The question was at which strain along [100] under uniaxial stress the volume per atom of CoIrSiGe (P2_1) reaches 13.253 Å³, to within 0.006 Å³. I've tried to answer it with PBE calculations in VASP 6.6.1. Bear in mind that the only settings available for runs are -1.5, -0.75, 0, +0.75 and +1.5 %.

Starting at 0 %, I obtained 13.282 Å³. Because stretching a crystal usually gives it more volume, a value that is too high tells you which side of the range to search. I therefore went to -1.5 % and got 13.234 Å³. Drawing a straight line through the last two results gives about -0.91 % for the target. The closest setting I could use was -0.75 %, and there the result was 13.256 Å³. That falls within the tolerance, so no further runs were needed.